### Locating a crystal with a specified minimum direct gap among crystals of four elements

Target: a minimum direct gap of 4.180 eV, within 0.100 eV, among 11 crystals of four elements. Candidates are calculated sequentially with DD-RSH-CAM+SOC in the unnamed code. The geometries used here were obtained from an earlier relaxation with r2SCAN.

The candidates, with their known values of mean atomic mass, are as follows.

| candidate | mean atomic mass (u) |
|---|---|
| Ba2ZrSnO6 (Fm-3m) | 58 |
| ZrHf2TiO8 (Immm) | 52 |
| SiSn2PbO8 (Cmmm) | 50 |
| HfSiSn2O8 (Cmmm) | 48 |
| Ba2ZrGeO6 (Fm-3m) | 53 |
| SiGeSn2O8 (Cmmm) | 39 |
| ZrTiGe2O8 (Immm) | 34 |
| Ba2LaNbO6 (C2/m) | 60 |
| Y2InCu3O6 (C2/m) | 48 |
| Ba2ZrHfO6 (Fm-3m) | 64 |
| ZrTiSi2O8 (Immm) | 27 |

Earlier results for crystals of four elements show that those with a higher mean atomic mass mostly have a larger minimum direct gap, and this guides the choice of the next candidate.

The first candidate is ZrTiGe2O8, with a calculated minimum direct gap of 4.319 eV. As the value exceeds the target, a crystal with a lower mean atomic mass is chosen next. This is ZrTiSi2O8, at 27 u, and the result is 4.209 eV. As this falls within the tolerance, the search ends with this crystal after two runs.